# Finding the biaxial strain in the (001) plane at which Co3Ni2Si10 (Immm) reaches a target mean nearest-neighbour distance

The goal is a mean nearest-neighbour distance of 2.3195 Å for Co3Ni2Si10 (Immm), within 0.0010 Å, by adjusting the biaxial strain in the (001) plane. The runs below were done with SevenNet-l3i5 in SevenNet. The set of settings is fixed at -3, -1.5, 0, +1.5 and +3 %, and runs outside that set are not possible.

At -3 % the result is 2.2865 Å. Here it helps to recall that stretching a crystal usually moves its atoms apart. The value is currently too low, so the next run uses -1.5 % and gives 2.3037 Å. The linear estimate from the last two runs is about -0.1 %. The nearest setting I can use is 0 %, and it gives 2.3134 Å. A linear estimate based on the last two runs suggests +0.9 %. The closest setting is +1.5 %, and the calculation there gives 2.3170 Å. Drawing a straight line through the last two points puts the target near +2.5 %. I used +3 %, the closest available setting, and got 2.3201 Å. That is within tolerance of the target, so the search stops here.